# Searching crystals of space group Pmm2 for a target volume per atom

One at a time, candidates from 9 crystals of space group Pmm2 are calculated with rev-vdW-DF2 in VASP 6.6.1 until one shows a volume per atom of 13.2 Å³, within 0.5 Å³.

The search can draw on the mean atomic mass of each candidate, already known and given in the table below.

\begin{tabular}{lr}
\hline
candidate & mean atomic mass (u) \\
\hline
Pb4TeSeS2 & 137.4 \\
Nb2WMoTe8 & 123.9 \\
AlB3P2N2 & 18.7 \\
Ba2TaBiO6 & 76.1 \\
AlGaSbN & 58.1 \\
CrGaS2Cl2 & 42.8 \\
AlCoSb2O6 & 42.5 \\
Ni2SCl2O & 39.4 \\
LaNbPb2O6 & 74.2 \\
\hline
\end{tabular}

Among crystals of space group Pmm2, a higher mean atomic mass has mostly gone together with a larger volume per atom in earlier results, and the choice of candidates follows this trend.

The search starts with LaNbPb2O6, which gives 17.4 Å³. Since the value is too high, CrGaS2Cl2 is chosen next for its lower mean atomic mass of 42.8 u. It yields 20.3 Å³. The rule of thumb fails for CrGaS2Cl2, whose result lies further from the target. Other things besides the mean atomic mass matter, and the search continues. To bring the value down, a crystal with a lower mean atomic mass is needed. Ni2SCl2O, with 39.4 u, gives 16.8 Å³. This is too high, so a crystal with a lower mean atomic mass comes next: AlB3P2N2, with a mean atomic mass of 18.7 u. It gives 13.0 Å³. This crystal meets the target, and the search ends after four runs.